**Searching crystals of space group P3m1 for a given bulk modulus**

The question is which of 13 crystals of space group P3m1 has a bulk modulus of 53.0 GPa, within 7.0 GPa. The bulk modulus is calculated with PBEsol in the unnamed plane-wave code, for one candidate at a time.

Earlier calculations give the mean nearest-neighbour distance for every candidate. They are listed below.

| candidate | mean nearest-neighbour distance (Å) |
|---|---|
| MgCu3Se2S2 | 2.281 |
| AlGa5BiAs5 | 2.478 |
| Al6As5P | 2.432 |
| AlNiRu | 2.503 |
| Cd2Hg2Te3Se | 2.751 |
| Hg4Se3S | 2.613 |
| Nb2WCN2 | 2.187 |
| Mg6TeSeS4 | 2.482 |
| GaB3As4 | 2.114 |
| TaSi3C4 | 1.916 |
| Ge7C | 2.275 |
| AlGa2As2P | 2.406 |
| Ga3SbAsP | 2.434 |

Earlier results for crystals of space group P3m1 show that those with a larger mean nearest-neighbour distance mostly have a lower bulk modulus. This guides the choice.

The search begins with Ga3SbAsP, which gives 65.2 GPa.

The result is too high. The next candidate is AlGa5BiAs5, with a larger mean nearest-neighbour distance of 2.478 Å. It gives 62.8 GPa.

The value is too high. So the search moves to a larger mean nearest-neighbour distance. The next candidate is AlNiRu (2.503 Å), which gives 213.3 GPa.

The value for AlNiRu does not follow the rule of thumb. It moved away from the target. Other factors besides the mean nearest-neighbour distance matter. The search continues. To lower the result, we pick Cd2Hg2Te3Se, whose mean nearest-neighbour distance is larger at 2.751 Å. The calculation gives 42.9 GPa.

Since this is too low, Hg4Se3S is chosen next. Its mean nearest-neighbour distance, 2.613 Å, is smaller. It gives 52.8 GPa.

So this crystal meets the target of 53.0 GPa. The search stops.